At which biaxial strain in the (0001) plane would the volume per atom of AlN (wurtzite) come to 10.748 Å³, within 0.030 Å³? We answered this with PBEsol runs in VASP 6.6.1. Runs were possible only at -2, -1, 0, +1 and +2 %.

The search began at 0 %, with a result of 10.460 Å³.

+1 % came next and gave 10.605 Å³. It was chosen because the value had been too low and stretching a crystal usually gives it more volume.

From a straight line through the last two points, the target lay at about +2.0 %. The run at +2 %, the nearest setting, gave 10.743 Å³.

This was within the tolerance, and the search ended after three runs.